For LiCd2Ge (F-43m), the question is at which pressure the volume per atom reaches 18.01 Å³, within 0.06 Å³. Calculations with PBEsol in Quantum ESPRESSO answer it one run at a time. The calculations can only be carried out at a fixed set of settings, namely 0, 1.5, 3 and 4.5 GPa.

The search opens at 0 GPa, with a result of 18.88 Å³. With the current result too high, physics offers a clear hint: pressure lowers the volume per atom. Following that hint, the search moves to 1.5 GPa, which gives 18.41 Å³.

Drawing a straight line through the two most recent results points to about 2.8 GPa. We take the closest setting, 3 GPa, and get 18.00 Å³. This is close enough to the target of 18.01 Å³, so the search stops after three runs.